This section looks among 11 crystals that contain silicon for one whose formation energy lies within 0.0400 eV/atom of 0.2293 eV/atom. Each candidate was calculated in turn with PBEsol in GPAW 26.7.0.

The volume per atom of each candidate is known from earlier calculations and is listed in the following table.

```
candidate           volume per atom (Å³)
Si3Ge (P2/m)                      20.740
Si4Ge4SnPb3 (Cm)                  26.509
TiPtIr2Si4 (Pm)                   14.803
ZrFe6Si5Ge (P-6m2)                12.253
GaSi (I-4m2)                      16.779
Zr2HfSiO8 (I-42m)                 10.546
Pd6SiGe2 (P-62m)                  14.464
ZrTaV2Si4 (Pmmm)                  14.683
Mo2SiC (R-3m)                     12.638
Ir4Si3Ge (Pm)                     14.384
HfSi (NiAs type)                  19.565
```

Earlier results for crystals that contain silicon show that those with a larger volume per atom mostly have a higher formation energy, and I used this to guide the choice.

I began with Mo2SiC, which gave -0.1591 eV/atom. This is too low, so I turned to a crystal with a larger volume per atom: Pd6SiGe2, whose volume per atom is 14.464 Å³. It gave -0.6533 eV/atom. Pd6SiGe2 did not follow the expected trend, and its result lies further from the target. Factors other than the volume per atom evidently play a part. To bring the value up, I chose HfSi, whose volume per atom is larger at 19.565 Å³. Its result was -0.4629 eV/atom. With the result too low, a larger volume per atom was called for, and Si3Ge (20.740 Å³) came next, giving 0.0240 eV/atom. The value was too low. Si4Ge4SnPb3 has a larger volume per atom (26.509 Å³) and gave 0.2205 eV/atom. With this result inside the tolerance, this crystal is the one sought, found after five runs.